For W5Se4S6 (Cm), runs with HSE06@PBE in GPAW 26.7.0 were used to locate the biaxial strain in the (001) plane that gives a minimum direct gap of 1.962 eV ± 0.005 eV. All calculations start from structures previously relaxed with r2SCAN+D3(BJ). Calculations are available only at the following settings: -2.4, -1.6, -0.8 and 0 %.

At -0.8 %, the initial calculation yields 1.882 eV.

The result lies below the target. To establish the direction, a second calculation is performed at -2.4 %, which yields 1.857 eV.

The change went in the wrong direction. The search therefore turns to 0 %, which gives 1.960 eV.

This is within the tolerance, and the search ends here.